Task: find which of 12 crystals that contain tantalum has a maximum zone-centre phonon frequency without LO shift of 801 cm⁻¹, within 20 cm⁻¹. The maximum zone-centre phonon frequency without LO shift is calculated for one candidate at a time, with HSE06 in the unnamed plane-wave code.

Volume per atom for each candidate, known from earlier calculations:

```
candidate  structure  volume per atom (Å³)
Sc2TaN3O        Immm                  12.5
Lu2TaN3O        Immm                  13.2
Ta3Pd          Pm-3n                  17.2
TaVB4           Pmma                   8.4
ZrTaN2          Pmma                  11.1
Ba2TaGaO6      Fm-3m                  13.0
Ta2Al3Ir    P6_3/mmc                  15.2
TaC          WC type                  11.4
Ba2ZrTaO6      Fm-3m                  14.2
TiTa2N        P4/nmm                  14.1
TaRuGe         P-6m2                  15.1
TaSi2           Fddd                  14.5
```

Guide for the choice: among crystals that contain tantalum, a larger volume per atom has mostly come with a lower maximum zone-centre phonon frequency without LO shift in earlier results.

First candidate: Ba2ZrTaO6. Its maximum zone-centre phonon frequency without LO shift is 766 cm⁻¹. The result is below target. We move to a smaller volume per atom and pick TiTa2N (14.1 Å³). Result: 678 cm⁻¹. TiTa2N went the wrong way. So the volume per atom is not all that counts. We go on. With the result below the target, the search moved to Ba2TaGaO6, whose volume per atom is smaller at 13.0 Å³, and obtained 807 cm⁻¹. This is the crystal that was looked for. The search ends after three runs.